The question here is which of 11 crystals that contain indium has a formation energy of -2.309 eV/atom, within 0.090 eV/atom. The formation energy is calculated with SevenNet-0 in SevenNet, for one candidate at a time. The table below lists the mean atomic mass, already known, for each of the candidates.

| candidate | mean atomic mass (u) |
|---|---|
| GaIn2N3 (Cc) | 57 |
| AlGa2InS6 (R3) | 47 |
| La4InCuO8 (C2/m) | 62 |
| GaIn3As4 (P-43m) | 89 |
| AlGa2InPN3 (Pm) | 44 |
| GaIn2SbAs2 (Imm2) | 95 |
| In6IrSn2O8 (Fm-3m) | 73 |
| Al2In2SiO8 (C2/m) | 34 |
| AlIn3Ni2Cu2 (I4mm) | 77 |
| Ga5InN6 (R3) | 46 |
| In4SbN3 (Pmm2) | 78 |

Previous calculations on crystals that contain indium indicate that the formation energy is mostly higher where the mean atomic mass is higher. This relation, limited to crystals that contain indium, is used to choose the next candidate.

The search starts with In6IrSn2O8, and the result is -1.278 eV/atom. Since the result exceeds the target, we turn to a lower mean atomic mass and take AlGa2InS6, with 47 u, which gives -0.596 eV/atom. Contrary to the rule of thumb, AlGa2InS6 takes the result further from the target, which shows that the mean atomic mass is not the only factor at work. We continue the search all the same. Since the result exceeds the target, we turn to a lower mean atomic mass and take Al2In2SiO8, with 34 u, which gives -2.254 eV/atom. The value lies within the tolerance, so this is the crystal the search was meant to find.